Task: among 8 crystals of space group P3m1 that contain oxygen, find one with a maximum atomic spin moment of 0.91 μB ± 0.20 μB. Candidates are calculated one by one with PBE in CP2K.

The table below lists the volume per atom for each candidate, as obtained in earlier calculations.

```
candidate   volume per atom (Å³)
BaSrMnSnO6                 15.57
MnZnSO                     16.78
Mn2TeO                     19.99
ZnCoO2                     12.28
LaTiBi2O6                  15.00
LaLu2TiO6                  13.23
GaCuO2                     12.73
MnZnTeO                    20.96
```

Previous results show that, for crystals of space group P3m1 that contain oxygen, the volumes per atom and maximum atomic spin moments mostly rise together: a larger volume per atom goes with a larger maximum atomic spin moment. The choice was made accordingly.

First run, GaCuO2: maximum atomic spin moment 0.20 μB.

The value falls short of the target. A larger volume per atom is chosen, that of LaLu2TiO6 (13.23 Å³), giving 1.06 μB.

With this result the search ends, since this crystal is the one being looked for.